The task is to find, among 11 crystals of space group R-3m that contain oxygen, a crystal whose volume per atom is 14.8 Å³ within 0.2 Å³. Each candidate is calculated in turn with r2SCAN, using VASP. For every candidate the mean atomic mass is known beforehand, as listed here.

| candidate | mean atomic mass (u) |
|---|---|
| Rb2Sn2O3 | 65.2 |
| TaGaO2 | 70.7 |
| ScAlSiO | 29.0 |
| AgAuO2 | 84.2 |
| Mg3ZnSi2O8 | 23.0 |
| ScGaGeO | 50.8 |
| Cu2H3IO3 | 33.9 |
| Y4Zr3HfO14 | 46.9 |
| MnO | 35.5 |
| BaPt4O8 | 80.4 |
| InAgO2 | 63.7 |

For crystals of space group R-3m that contain oxygen, earlier results indicate that the volume per atom is mostly larger where the mean atomic mass is higher. We let this steer the search.

1. The search opens with MnO, which gives 10.8 Å³.
2. Too low, so a higher mean atomic mass is wanted. We take InAgO2 (63.7 u), which yields 14.8 Å³.

This crystal is therefore the one we wanted, found after two runs.